### Mean nearest-neighbour distance of GaSb (wurtzite) as a function of biaxial strain in the (10-10) plane

This entry determines the biaxial strain in the (10-10) plane at which GaSb (wurtzite) attains a mean nearest-neighbour distance of 2.6311 Å, within a tolerance of 0.0020 Å. The calculations use PBEsol and were run in VASP. The available settings are restricted to -2, -1, 0, +1 and +2 %, and no intermediate values can be computed.

The initial run is made at 0 %. It gives 2.6427 Å.

At this stage the result is too high. It is known that stretching a crystal usually moves its atoms apart, and the search therefore moves to -2 %, where the value is 2.6173 Å.

Drawing a straight line through the two most recent results, one expects the target at roughly -0.9 %. At -1 %, the nearest setting to this, the value is 2.6300 Å.

The deviation from the target is within the tolerance, and the search ends here.